Question: at which biaxial strain in the (001) plane does the density of Si5Sn2Pb (Cmm2) reach 4.843 g/cm³, within 0.010 g/cm³? We answer this with PBEsol calculations in VASP 6.6.1. Runs can be done at -2, -1, 0, +1 and +2 % and nowhere else. Any answer has to come from one of these settings.

The search begins at 0 %, with a result of 4.788 g/cm³. The search stands at a value that is too low. It is known that stretching a crystal usually lowers its density. Following that, the next setting is -2 %. It gives 4.893 g/cm³.

The last two runs suggest, by a straight line, a setting of about -1.0 %. The closest we can use is -1 %. It gives 4.840 g/cm³. We have our setting. -1 % yields 4.840 g/cm³, within range of 4.843 g/cm³, after three runs.